## Finding the pressure that gives Pt3Sn (Cu3Au type) the wanted Fermi velocity

I wanted to find the pressure at which Pt3Sn (Cu3Au type) had a Fermi velocity of 3.080 ×10⁵ m/s, to within 0.009 ×10⁵ m/s, and ran PBEsol calculations in VASP 6.6.1 to find it. Runs were possible at 0, 3, 6, 9 and 12 GPa and at no other settings.

I started at 6 GPa, which gave 3.174 ×10⁵ m/s.

Too high, and one point was not enough to know the direction. A second run at 0 GPa gave 3.081 ×10⁵ m/s. The result was within the tolerance, which ended the search after two runs.